Using MACE-MPA-0 in MACE 0.3.16, we search for the pressure at which the lattice parameter a of TiSnPb2O6 (P4/mmm) equals 3.9836 Å, give or take 0.0050 Å. Calculations are available only at 0, 5, 10 and 15 GPa, so the answer has to be one of these settings.

Starting at 0 GPa, we find 4.0576 Å.
With the value too high, the relevant fact is that pressure usually shortens the lattice parameters. Accordingly the next run uses 5 GPa, giving 4.0182 Å.
From a straight line through the two latest points, the target should lie at roughly 9.4 GPa. A run at 10 GPa, the nearest setting to this, yields 3.9840 Å.
This is within the tolerance, so the search ends here.